We look among 12 crystals of space group R3m that contain oxygen for one with an effective electron mass of 0.297 mₑ, within 0.020 mₑ. The effective electron mass is calculated with LDA in CP2K 2026.2, one candidate after another. The table below lists the minimum direct gap of each candidate, as known from earlier calculations.

| candidate | minimum direct gap (eV) |
|---|---|
| MgAlGaO4 | 3.0 |
| ZrTiPb2O6 | 2.7 |
| ZnAlGaO4 | 2.0 |
| InPO3 | 1.4 |
| AlInO3 | 0.7 |
| YInCdO4 | 1.0 |
| ScZnGaO4 | 2.4 |
| MgScGaO4 | 3.3 |
| InGaZnO4 | 1.2 |
| GaInCdO4 | 0.6 |
| MgZnO2 | 1.6 |
| ScAlO3 | 3.1 |

We know from earlier results that, within crystals of space group R3m that contain oxygen, a larger minimum direct gap usually comes with a larger effective electron mass, and we let this guide the choice.

The search opens with MgScGaO4, which gives 0.415 mₑ. Since the value is too high, we choose MgAlGaO4, which has a smaller minimum direct gap of 3.0 eV. The calculation yields 0.307 mₑ. This value lies within the tolerance of the target, so this crystal is the one we were looking for.